We look for a band gap of 1.25 eV, within 0.10 eV, among 12 crystals that contain gallium. The candidates are calculated one after the other with SCAN, run in VASP. The crystal structures were relaxed beforehand with PBEsol, a different method from the one used for these values.

The table below gives the mean atomic mass of each candidate, which is known in advance.

\begin{tabular}{lr}
\hline
candidate & mean atomic mass (u) \\
\hline
YGaN2 (R-3m) & 46.7 \\
GaInSbAs (C2/m) & 95.3 \\
AlGa6Sb3As4 (R3m) & 79.3 \\
AlGa6As4P3 (R3m) & 59.9 \\
Al2Ga3InN6 (P3m1) & 38.5 \\
Ga2AsN (P3m1) & 57.1 \\
GaCoCu2 (Heusler) & 63.9 \\
MgGa2Se2S2 (C2) & 55.1 \\
AlGaCu2O4 (P-3m1) & 36.0 \\
AlGa2InO6 (P-3m1) & 37.7 \\
Ga4InSb5 (Cm) & 100.3 \\
Al2Ga2AsP3 (Pm) & 45.2 \\
\hline
\end{tabular}

Earlier results for crystals that contain gallium show that those with a higher mean atomic mass mostly have a smaller band gap. We use this to guide the choice.

First in line is AlGa6Sb3As4. The calculated band gap is 0.00 eV. The result falls short of the target. So we look for a lower mean atomic mass and take MgGa2Se2S2, with 55.1 u. Its result is 2.77 eV. Drawing a straight line through the last two results, we expect the target near a mean atomic mass of 68.4 u. The closest remaining candidate is GaCoCu2 at 63.9 u, and it gives 0.00 eV. From the last two points, a straight line gives a mean atomic mass of about 59.9 u for the target. We pick AlGa6As4P3, whose mean atomic mass of 59.9 u is nearest, and obtain 1.24 eV. This is within the tolerance of the target, so this crystal is the one we were looking for.